This section describes a search for the thickness of a film with (100) faces that brings the mean nearest-neighbour distance of Cu5Pt (C2/m) to 2.550 Å, with a tolerance of 0.001 Å. All runs use MEAM in LAMMPS. Runs are possible at the following settings only: 5.2, 10.5, 15.7 and 20.9 Å.

The first run is made at 10.5 Å and gives 2.543 Å.

The result is too low, and one run does not show which way the setting should be changed. A second run is therefore made at 5.2 Å, giving 2.535 Å.

Moving in the opposite direction, a run at 20.9 Å is made, giving 2.554 Å.

The target lies between the results at 10.5 Å and 20.9 Å, so the next run is made at 15.7 Å, between these two settings. It gives 2.550 Å.

This result is accepted as within the tolerance, and the search is concluded.